We sought the biaxial strain in the (001) plane at which the band gap of PbS (rock salt) reaches 1.194 eV, within 0.010 eV, using GLLB-SC calculations in GPAW. Structural relaxation had been carried out with PBE before the present calculations. Runs are available at -1, -0.5, 0, +0.5 and +1 % and at no other settings.

Starting at +0.5 %, we obtain 1.295 eV. Since the first value is above the target and its dependence on the setting is not yet known, a second run at 0 % was made. The result is 1.249 eV. A straight line through the last two runs reaches the target at about -0.60 %. The nearest available setting is -0.5 %, which gives 1.200 eV. With the target of 1.194 eV now matched within the tolerance, the search ends after three runs.